Problem: find the biaxial strain in the (0001) plane for which the mean nearest-neighbour distance of Ge2Sb2Te5 (P-3m1) is 3.03 Å, within 0.01 Å. Method: calculations with rev-vdW-DF2, carried out in VASP. Runs are possible at -1.2, 0, +1.2 and +2.4 % and at no other setting.

The first run, at 0 %, gives 3.00 Å. The value so far is too low. Since stretching a crystal usually moves its atoms apart, the next setting to try is +2.4 %, which gives 3.03 Å. The search is therefore complete after two runs, with the result within the tolerance.